The aim was to find the biaxial strain in the (110) plane at which the volume per atom of ZrSiS (P4/nmm) reached 16.767 Å³, within 0.030 Å³. This was answered with PBEsol calculations in Quantum ESPRESSO 7.5. The set of settings was fixed in advance at -0.8, 0, +0.8 and +1.6 %, so runs could be made at these values only.

The run at 0 % came first and gave 16.562 Å³.

The result up to this point was too low, and stretching a crystal usually gives it more volume. The search therefore went on with +0.8 %, which gave 16.780 Å³.

The search closed at +0.8 %, where the value of 16.780 Å³ met the target of 16.767 Å³.